## A computational search of crystals that contain nickel for a specified formation energy

Among 12 crystals that contain nickel, the aim is a formation energy of -1.3586 eV/atom (tolerance 0.0200 eV/atom). Candidates are calculated one by one using LDA in SIESTA 5.4.2. Each candidate's mean atomic mass, known in advance, is given in the table.

| candidate | structure | mean atomic mass (u) |
|---|---|---|
| FeNi | P4/mmm | 57.27 |
| Al4Ni2W3 | C222 | 86.31 |
| NiRu2Si6 | Immm | 47.70 |
| Ni3PtSi2Ge2 | Pm | 71.57 |
| NiRh2 | Immm | 88.17 |
| NiS | NiAs type | 45.38 |
| MnNiAs2O6 | R3m | 35.95 |
| Ni2PdPt2 | Cm | 122.79 |
| Ti3Al4Ni2 | C222 | 40.99 |
| NbNi | R-3m | 75.80 |
| TiInNi | Amm2 | 73.79 |
| FeNiPt2 | Cmmm | 126.17 |

Prior data on crystals that contain nickel link a higher mean atomic mass with a higher formation energy in most cases. This relation directs the search.

We start with NiRh2, which gives 0.0368 eV/atom.

To lower the result, the search moves to a lower mean atomic mass with MnNiAs2O6 (35.95 u), which gives -1.3579 eV/atom.

This crystal meets the target of -1.3586 eV/atom within the tolerance, so the search stops here.